# Selection of crystals of space group P1 by formation energy

Among 13 crystals of space group P1, a crystal with a formation energy of -0.8317 eV/atom within 0.0700 eV/atom is sought. The formation energy is obtained for one candidate after another from r2SCAN calculations in GPAW. For all candidates, the mean atomic mass is available in advance, as given in the following table.

| candidate | mean atomic mass (u) |
|---|---|
| Al4Cu4TeSe3S4 | 53.43 |
| Li4SiGeS6 | 26.74 |
| Be2SiGeAs2P2 | 41.32 |
| Zn4TeSe2S | 72.39 |
| Ge2SnS4O2 | 47.13 |
| Zr4Se3S5 | 63.51 |
| Cu3AgGe2S6 | 53.01 |
| Si3Ge2SnPb2C4 | 67.56 |
| Al5In3As4P4 | 56.43 |
| MgZn2CdO4 | 41.43 |
| Al2GaInSb4 | 90.69 |
| HfSi2GeO8 | 36.27 |
| Si3Ge5SnPb | 77.33 |

Within crystals of space group P1, earlier results show a higher formation energy for most of those with a higher mean atomic mass. This serves as a guide in choosing among the candidates.

The search begins with HfSi2GeO8. Its formation energy is calculated as -2.7228 eV/atom. With the result too low, a candidate with a higher mean atomic mass is selected, namely Si3Ge5SnPb at 77.33 u. It yields 0.0881 eV/atom. A linear estimate from the last two results places the target near a mean atomic mass of 63.89 u. The closest remaining candidate is Zr4Se3S5, at 63.51 u. Its result is -1.6540 eV/atom. Drawing a straight line through the two most recent results gives a mean atomic mass of roughly 70.03 u. Among those left, Zn4TeSe2S (72.39 u) is nearest and yields -0.7837 eV/atom. This is the crystal that was sought, and the search ends.